The 8 crystals of space group I-4m2 that contain oxygen are searched for a mean nearest-neighbour distance of 2.0348 Å, within 0.0100 Å, by calculating one candidate at a time with SevenNet-0 in SevenNet 0.13.0. The candidates, with their known mean atomic mass:

```
candidate   mean atomic mass (u)
ZrHfSiGeO8                    42
Ti2SiGeO8                     27
TiVO4                         27
Zr2SiGeO8                     34
Hf2SiGeO8                     49
Cd5S4O                        71
TiIrO4                        51
HfVO4                         49
```

Earlier results for crystals of space group I-4m2 that contain oxygen show that a higher mean atomic mass mostly goes with a larger mean nearest-neighbour distance. This guides the choice among the candidates.

The first candidate is HfVO4, with a mean nearest-neighbour distance of 1.9852 Å. This is too low, so a crystal with a higher mean atomic mass comes next: TiIrO4, with 51 u. It gives 1.9859 Å. Too low. Next is Cd5S4O, whose mean atomic mass is higher at 71 u, giving 2.4814 Å. Mean atomic mass of the wanted crystal, as inferred from the results and the search rule: between 51 u and 71 u. No untried candidate lies in this range, so the search stops here. The closest value, 1.9859 Å, belongs to TiIrO4.